### Finding the share of Sb replaced by Ge at which AlGa2InSb4 (Pmm2) reaches a target lattice parameter b

This section determines which share of Sb replaced by Ge brings the lattice parameter b of AlGa2InSb4 (Pmm2) to 4.4052 Å within 0.0060 Å, using PBEsol in the unnamed code. Calculations are available only at 0, 6.25, 12.5 and 25 %.

The first run, at 6.25 %, gives 4.3518 Å.

The result lies below the target. To find out which way to move, a second run is made at 12.5 %, giving 4.3236 Å.

Reversing the direction of the last step, the next run at 0 % gives 4.4048 Å.

The value falls within the tolerance, which ends the search after three runs.